# Screening crystals that contain aluminium by estimated Vickers hardness

The search covers 15 crystals that contain aluminium. The goal is an estimated Vickers hardness of 22.9 GPa within 0.2 GPa, calculated for each candidate in turn with PET-MAD-S 1.6 in UPET. Previous calculations supply the formation energy of all candidates, listed below.

| candidate | formation energy (eV/atom) |
|---|---|
| Al3Ga3AsP5 (P3m1) | -0.60 |
| Al4As3P (P-4m2) | -0.64 |
| AlIn3Sb2P2 (Amm2) | -0.28 |
| Al3AsP2 (C222) | -0.69 |
| Al3GaB2N6 (P31m) | -1.17 |
| Al3Ga2InP6 (Cm) | -0.59 |
| AlGa2Sb3 (P3m1) | -0.24 |
| Al2Ga3In3Sb8 (Cm) | -0.23 |
| Al2InSb3 (P3m1) | -0.24 |
| Al3GaSb4 (Pm) | -0.25 |
| Al3GaSbAs3 (Pm) | -0.47 |
| Al4GaP4N (Imm2) | -0.68 |
| AlGa3SbP3 (Amm2) | -0.40 |
| AlIn4BAs5P (Cm) | -0.24 |
| GaAl3As4 (P-43m) | -0.57 |

The choice follows a trend from earlier results for crystals that contain aluminium. Where the formation energy is higher, the estimated Vickers hardness is mostly lower.

1. You start with AlGa3SbP3, which gives 6.1 GPa.
2. Since the value falls short of the target, Al3GaB2N6 comes next, with a lower formation energy of -1.17 eV/atom. It gives 22.8 GPa.

That matches the target of 22.9 GPa, and the search ends after two runs.